## Target transverse speed of sound within a set of crystals that contain hydrogen

The task is to find, among 11 crystals that contain hydrogen, one with a transverse speed of sound of 2.773 km/s within 0.100 km/s. The transverse speed of sound is calculated with r2SCAN in VASP, candidate by candidate. For each candidate, the volume per atom from earlier calculations is listed below.

```
candidate        volume per atom (Å³)
CsH (rock salt)                32.537
Sr4H3F5 (P-43m)                16.350
BaH2 (Pnma)                    18.428
RbH (rock salt)                27.119
MgH2 (Pnma)                     8.075
KH (rock salt)                 22.669
MgH2 (rutile)                   9.974
CaH2 (Pnma)                    11.839
ZrH2 (I4/mmm)                   9.151
SrH2 (Pnma)                    14.852
LiH (rock salt)                 8.045
```

The choice is guided by earlier results for crystals that contain hydrogen: there, a larger volume per atom mostly means a lower transverse speed of sound. The first candidate is LiH, with a transverse speed of sound of 7.545 km/s. Too high. We move to a larger volume per atom and take CsH (32.537 Å³), which gives 1.397 km/s. A straight line through the last two results puts the target at a volume per atom of about 27.055 Å³. Of the remaining candidates, RbH comes nearest (27.119 Å³) and gives 1.815 km/s. Linear estimate from the last two results: volume per atom about 14.702 Å³. Nearest remaining: SrH2, with 14.852 Å³, giving 2.825 km/s. That matches the target of 2.773 km/s, so this crystal is the one sought. The search ends after four runs.